Ba2SnO4 (I4/mmm): adjusting biaxial strain in the (001) plane to reach a prescribed density

This search seeks the biaxial strain in the (001) plane for which Ba2SnO4 (I4/mmm) has a density of 6.863 g/cm³, with a tolerance of 0.020 g/cm³. Each run is a vdW-DF-C09 calculation performed in SIESTA. Within this study, a crystal can be evaluated at -3.6, -2.4, -1.2 and 0 % only.

The first run, at 0 %, gives 6.544 g/cm³.

So far the value is too low. It is known that stretching a crystal usually lowers its density. The search therefore moves to -2.4 %, and the result is 6.762 g/cm³.

Drawing a straight line through the two most recent points, one expects the target at roughly -3.5 %. The run at -3.6 %, the nearest available setting, gives 6.873 g/cm³.

The result lies within the tolerance, so the search is concluded.